Goal: among 17 crystals of space group I-4m2, find one with a phonon-limited resistivity at 300 K of 5 μΩ cm (tolerance 1 μΩ cm). Each candidate is calculated separately in the unnamed plane-wave code at the PBEsol level.

Known Drude plasma energy values for the candidates, from earlier calculations:

| candidate | Drude plasma energy (eV) |
|---|---|
| TiAl2Ag | 4.63 |
| CuAg2Sn | 6.64 |
| TiMoC | 3.15 |
| Cu2AgIr | 3.03 |
| BaMgAl3 | 3.83 |
| AlCuAu2 | 6.49 |
| WMoC | 4.75 |
| SrCuAuGe2 | 5.68 |
| ZrPtRuSi2 | 4.95 |
| TiCu2Ag | 3.89 |
| TiCuAgRu | 2.72 |
| BaMgGa3 | 3.98 |
| InCuAg2 | 8.73 |
| SrZnCuGe2 | 4.77 |
| TiAl2Ir | 4.31 |
| Ta2Mo2CN | 4.30 |
| TiMoN | 3.07 |

Among crystals of space group I-4m2, a higher Drude plasma energy mostly goes with a lower phonon-limited resistivity at 300 K, according to earlier results. The choice follows this. For SrCuAuGe2, taken first, the phonon-limited resistivity at 300 K is 17 μΩ cm. Since the value is too high, a crystal with a higher Drude plasma energy is chosen next. This is CuAg2Sn, with 6.64 eV, and it gives 9 μΩ cm. To bring the value down, InCuAg2 is chosen (Drude plasma energy 8.73 eV, higher). Result: 5 μΩ cm. This is the crystal that was looked for, so the search stops here.